At which strain along [0001] under uniaxial stress does GaInBP3 (P3m1) reach a mean nearest-neighbour distance of 2.1835 Å, within 0.0007 Å? This is answered with PET-OMat-S+D3(BJ) calculations in UPET. Only the settings -3, -2, -1 and 0 % are available for calculation.

At 0 %, the first run yields 2.1922 Å. The last result was too high. The relevant physical fact is that stretching a crystal usually moves its atoms apart. Accordingly, -2 % was chosen next. This run gave 2.1850 Å.

The last step moved toward the target without reaching it. Going further, the run at -3 % gives 2.1816 Å. Between -3 % and -2 % there is no further setting to try. The results for these two settings enclose the target of 2.1835 Å. Neither is close enough to it. The best available choice is -2 %, which gives 2.1850 Å. A linear estimate puts the target at about -2.4 %.